### Finding the biaxial strain in the (111) plane that gives Mg3ZnTe4 (P-43m) a wanted mean nearest-neighbour distance

We want the mean nearest-neighbour distance of Mg3ZnTe4 (P-43m) to be 2.758 Å, within 0.002 Å, and vary the biaxial strain in the (111) plane to get there. The calculations use PBE in ABINIT. Possible runs are restricted to the settings -2, -1, 0, +1 and +2 %.

We start at 0 % and obtain 2.745 Å. The value so far is too low. Since stretching a crystal usually moves its atoms apart, the next setting should lie on the side that corrects this, so the next run uses +2 %. It gives 2.757 Å. That is close enough to the target 2.758 Å, and the search ends after two runs.